Using r2SCAN in the unnamed plane-wave code, we searched for the biaxial strain in the (001) plane at which the in-plane stress of CoPtIrRuSi8 (Pmm2) came to -2.52 GPa, within 0.40 GPa. For this question, the available settings were -2.4, -1.2, +1.2 and +2.4 %, and each run used one of these values.

I started at +2.4 %, which gave 6.65 GPa.

At this point the value was too high. From physics, more stretching needs more tensile stress. Following this, -1.2 % was run next and gave -1.51 GPa.

The last step had gone in the right direction but not far enough, so the next run was at -2.4 %, further on. This gave -2.58 GPa.

Since this lay within the tolerance, no further runs were needed, and three runs had been made in total.